### LiZnP (half-Heusler): adjusting strain along [001] under uniaxial stress to reach a set maximum zone-centre phonon frequency without LO shift

To find the strain along [001] under uniaxial stress at which the maximum zone-centre phonon frequency without LO shift of LiZnP (half-Heusler) comes to 392.7 cm⁻¹ within 0.6 cm⁻¹, we ran PBEsol calculations in GPAW. Runs were only possible at -1.5, -1, -0.5 and 0 %.

Starting at -1.5 %, we obtained 396.8 cm⁻¹. After the first run at the end of the range gave too high a value, the only settings left were on one side of it. We ran -0.5 % next. The result was 389.1 cm⁻¹. From a linear estimate through the last two runs, the target lay at about -0.97 %. We ran the nearest available setting, -1 %, and got 392.9 cm⁻¹. With that, the target was met and the search was closed.